The strain along [010] under uniaxial stress at which Zn4Te3S (Cm) reaches a set band gap

The task is to find the strain along [010] under uniaxial stress at which the band gap of Zn4Te3S (Cm) reaches 1.48 eV, within 0.01 eV. Calculations with HSE06@PBE in GPAW answer this. The crystal structures had been relaxed with PBEsol before these calculations. Calculations are available only at 0, +1, +2 and +3 %.

Run 1 is at 0 % and gives 1.50 eV. A value that is too high came from the first run. That run used a setting at the end of the range. The remaining candidates all lie on one side. +1 % comes next. The result is 1.47 eV. The result matches the target of 1.48 eV within the tolerance. No further run is needed. Interpolation between the runs puts exactly 1.48 eV at about +0.67 %.